Take Ta3WC2N2 (Cm). Which biaxial strain in the (100) plane gives it an in-plane stress of 6.62 GPa, to within 2.00 GPa? We'll find out by running PET-OMAD-S in UPET 0.3.1. Runs are possible at -2.4, -1.2, +1.2 and +2.4 %. That's the full list.

We start at +2.4 %. That gives 14.31 GPa.

Right now we are too high. Here is the physics: more stretching needs more tensile stress. That points to +1.2 %. The result is 7.57 GPa.

This one is within the tolerance. So we are finished. It took two runs.